The task here is to pick out, from 15 crystals that contain palladium, one with a longitudinal speed of sound of 5.057 km/s to within 0.100 km/s. The longitudinal speed of sound is calculated one crystal after another, using PET-OMat-S in UPET.

For reference, the mean atomic mass of each candidate, known beforehand:

| candidate | structure | mean atomic mass (u) |
|---|---|---|
| GaPd2 | P-62m | 94.19 |
| NiPdIr2Ge4 | Pm | 105.01 |
| Hf2PdPtSiGe | Pmm2 | 126.53 |
| Zn2AuPdGe2 | R3m | 96.57 |
| Ni2PdIrSi4 | Pm | 66.05 |
| Au3Pd | Cu3Au type | 174.33 |
| In6CoCu2Pd3 | P2/m | 99.52 |
| NiPd | P3m1 | 82.56 |
| CrPd3Pt | Cm | 113.27 |
| MnPdS2 | Pmm2 | 56.37 |
| CaZn2Pd3 | P6/mmm | 81.68 |
| Co3Pd2RuSi3 | Amm2 | 63.88 |
| Ag5PdSn2 | Pmm2 | 110.40 |
| MnFe2Ni5Pd4 | Pmm2 | 73.81 |
| Ni4PdPt3Si8 | Pm | 71.94 |

For crystals that contain palladium, previous results show the longitudinal speed of sound is mostly lower where the mean atomic mass is higher. We use this to pick the next candidate.

First candidate: Ni2PdIrSi4. Its longitudinal speed of sound comes out at 5.785 km/s. That's too high, so next is a crystal with a higher mean atomic mass: GaPd2, at 94.19 u. It gives 4.378 km/s. A linear estimate from the two most recent results suggests a mean atomic mass of approximately 80.61 u. The nearest remaining candidate is CaZn2Pd3, with 81.68 u, which yields 4.516 km/s. The result is below the target, so the next candidate should have a lower mean atomic mass. Ni4PdPt3Si8 has 71.94 u and comes out at 5.311 km/s. A straight line through the last two results puts the target at a mean atomic mass of about 75.05 u. Among the remaining candidates, MnFe2Ni5Pd4 comes nearest, at 73.81 u. It gives 4.971 km/s. This crystal fits the target of 5.057 km/s. The search ends here.